At which biaxial strain in the (0001) plane does the strain normal to the plane of AlInAs2 (R3m) reach 1.081 %, within 0.100 %? Calculations with SevenNet-0 in SevenNet 0.13.0 answer this. Calculations are available only at the following settings: -1.6, -0.8, +0.8 and +1.6 %.

A first calculation at +0.8 % yields −0.573 %. The value so far is too low. Since a crystal that is stretched in a plane usually gets thinner across it, the next run moves to −0.8 %, which gives 0.568 %. Drawing a straight line through the last two results puts the target near −1.52 %. At the nearest setting, −1.6 %, the result is 1.145 %. That falls within the tolerance, which ends the search. It took three runs in total.